### Setting the mean nearest-neighbour distance of Ga2O3 (R-3c) by varying the share of Ga replaced by In

This part of the report searches for the share of Ga replaced by In that gives Ga2O3 (R-3c) a mean nearest-neighbour distance of 2.1560 Å, within 0.0100 Å, based on calculations with PBE in the unnamed plane-wave code. Only the settings 0, 25, 50, 75 and 100 % were available for the runs.

At 75 %, the first calculation gives 2.0742 Å.

As the value so far is too low and one run gives no direction, a second calculation at 50 % was carried out, with the result 1.9976 Å.

Since the last change moved the value away from the target, I went to the other side instead, to 100 %, where the result is 2.1557 Å.

This is close enough to the target of 2.1560 Å, so the search ended after three runs.